Calculations with PET-OMat-S in UPET are carried out at several values of the strain along [11-20] under uniaxial stress until the mean nearest-neighbour distance of ZnS (P6_3mc) lies within 0.0002 Å of 2.3586 Å. Only the settings -3, -1.5, 0, +1.5 and +3 % may be used for the runs.

The search begins at +3 %, which gives 2.3596 Å.

The value so far is too high. Since stretching a crystal usually moves its atoms apart, the next setting is 0 %, which gives 2.3586 Å.

That result lies within the tolerance, and the search is complete.